The task is to find the biaxial strain in the (11-20) plane at which Zn5CdSeS5 (P3m1) has a strain normal to the plane of −1.45 %, to within 0.20 %. The answer is sought through PBE calculations in GPAW 26.7.0. Runs can be performed only at -2, -1, +1 and +2 %.

The search begins at +1 %, which gives −0.80 %.

The last value was too high, and a crystal that is stretched in a plane usually gets thinner across it. Accordingly, +2 % is tried next and yields −1.53 %. This falls within the tolerance of the target, so the search ends.